**Dependence of the volume per atom of RuO2 (rutile) on the biaxial strain in the (001) plane**

At which biaxial strain in the (001) plane does the volume per atom of RuO2 (rutile) come to 10.355 Å³, within 0.020 Å³? I answered this with calculations using LDA in SIESTA. Only -1, 0, +1 and +2 % can be used as settings.

Starting at +1 %, I obtain 10.229 Å³. At this point the result was too low. It is known that stretching a crystal usually gives it more volume, so the next run used +2 % and gave 10.349 Å³. The value is within the tolerance, so the search was complete after two runs.